At which share of Ga replaced by Al does the lattice parameter b of Ga4AsP3 (Amm2) reach 7.809 Å, within 0.002 Å? We answer this with PBEsol calculations in ABINIT. For this question, the workflow performs runs at 0, 25, 50, 75 and 100 % and at no intermediate setting.

The search begins at 25 %, with a result of 7.787 Å. This is too low, and one run does not show which way to move, so the second run goes to 0 %. It gives 7.774 Å. A straight line through the two latest results meets the target near 67 %, so the next run uses 75 % and returns 7.808 Å. The search ends at 75 % with 7.808 Å, close enough to 7.809 Å, after three runs.